The exercise asked which of 14 crystals of space group C2/m had a minimum direct gap of 0.538 eV, within 0.100 eV. The minimum direct gap was calculated with PBEsol in VASP, one candidate at a time.

The known mean atomic mass of each candidate is given below.

```
candidate   mean atomic mass (u)
La4AlCuO8                     55
HgSn2C3N6                     47
Pb5SeS4                      124
TiGe3O8                       33
ZnH8Br2N4                     19
Si                            28
YCO                           39
Cs2CuAuO2                     93
Li2MgGeO4                     22
K4AlAgSn2                     66
Ba2LaAg5S6                    82
Y3Ga2N5                       48
Pb8Te4Se3S                   152
Sr4TiSnO8                     46
```

Earlier data on crystals of space group C2/m showed a higher mean atomic mass mostly paired with a smaller minimum direct gap. The next candidate was chosen with this in mind. The first candidate was TiGe3O8, whose minimum direct gap came out as 1.903 eV. Being too high, the result led to the choice of K4AlAgSn2, a crystal with a higher mean atomic mass of 66 u, which yielded 0.513 eV. The value was close enough to 0.538 eV, and the search stopped with this crystal.